Crystals that contain vanadium screened for a target volume per atom

One candidate at a time, PET-OMat-S calculations in UPET 0.3.1 are used to find which of 14 crystals that contain vanadium reaches a volume per atom of 14.001 Å³, to within 0.400 Å³. Candidates and their mean atomic masses, known in advance:

| candidate | structure | mean atomic mass (u) |
|---|---|---|
| HfVIr2O8 | C222 | 61.82 |
| VBC2 | P6_3mc | 21.44 |
| TiVCo2Si2 | P2_1/m | 45.47 |
| VInAsN | P3m1 | 63.67 |
| TiVSiGe | Pmmm | 49.88 |
| TaV4FeO12 | Cmmm | 35.14 |
| VMo3N4 | P-3m1 | 49.35 |
| VCr2Te4 | C2/m | 95.05 |
| TaVC2 | P-6 | 63.98 |
| Ti2V2Si4As3P | I4mm | 47.14 |
| Ca3NbVO8 | Cm | 30.16 |
| VPt3 | I4/mmm | 159.05 |
| NbV2W | Heusler | 94.66 |
| VSn2 | Fddd | 96.12 |

Earlier results for crystals that contain vanadium show that those with a higher mean atomic mass mostly have a larger volume per atom. This trend, which holds for crystals that contain vanadium, was used to guide the choice.

VInAsN is calculated first: 17.994 Å³. To bring the value down, Ca3NbVO8 is calculated (mean atomic mass 30.16 u, lower): 14.591 Å³. The target corresponds, by a straight line through the two latest results, to a mean atomic mass of about 24.35 u. VBC2 is closest at 21.44 u. It gives 9.068 Å³. No untried candidate lies between 21.44 u and 30.16 u in mean atomic mass, which is the range indicated for the wanted crystal by the results and the search rule. The search was therefore stopped after three runs. Closest value recorded: 14.591 Å³, for Ca3NbVO8.